For TiP (P6_3/mmc), the question is which thickness of a film with (11-20) faces gives a density of states near the Fermi level of 0.688 states/eV per atom within 0.004 states/eV per atom. Each run is a PBEsol calculation in GPAW. The answer is limited to the computed settings, which are 3.5, 5.2, 6.9 and 8.6 Å.

The first run, at 6.9 Å, gives 0.678 states/eV per atom.

Too low so far. A second run at 5.2 Å fixes the direction and gives 0.593 states/eV per atom.

Wrong direction: the next run is at 8.6 Å, on the other side, giving 0.687 states/eV per atom.

The result lies within the tolerance, and the search stops here.